### Searching crystals of space group Pa-3 for a target Young's modulus

The question is which of 10 crystals of space group Pa-3 has a Young's modulus of 383 GPa, to within 7 GPa. We answer it with PBEsol calculations in VASP, one candidate at a time. The following table gives the volume per atom of each candidate as obtained in earlier calculations.

| candidate | volume per atom (Å³) |
|---|---|
| CuS2 | 15.510 |
| NiP2 | 13.106 |
| PtSe2 | 19.290 |
| NiTe2 | 20.950 |
| PtTe2 | 23.847 |
| RuTe2 | 21.593 |
| PdTe2 | 23.692 |
| GeO2 | 8.720 |
| RhS2 | 15.140 |
| RhTe2 | 22.148 |

Among crystals of space group Pa-3, a larger volume per atom mostly goes with a lower Young's modulus in earlier results. We use this trend to choose the next candidate.

We start with RhS2, whose Young's modulus comes out at 156 GPa. Since the result is too low, the next candidate has a smaller volume per atom. For GeO2 (8.720 Å³), we obtain 384 GPa. This crystal meets the requirement, and no further candidates need checking.